Goal: find the biaxial strain in the (0001) plane at which Sc2AlInO6 (R3) has a minimum direct gap of 3.63 eV, within 0.02 eV. We use LDA calculations in the unnamed code. The data set covers 0, +0.5, +1 and +1.5 % and no other settings.

Run 1 is at 0 %. The result is 3.73 eV. The first run used a setting at one end of the range. Its result was too high. Only settings on one side are left. The next run uses +1 % and gives 3.51 eV.

The last two runs give a linear estimate of about +0.45 %. The next run is at +0.5 %, the nearest available setting. It gives 3.62 eV. The target is met within the tolerance. The search ends after three runs.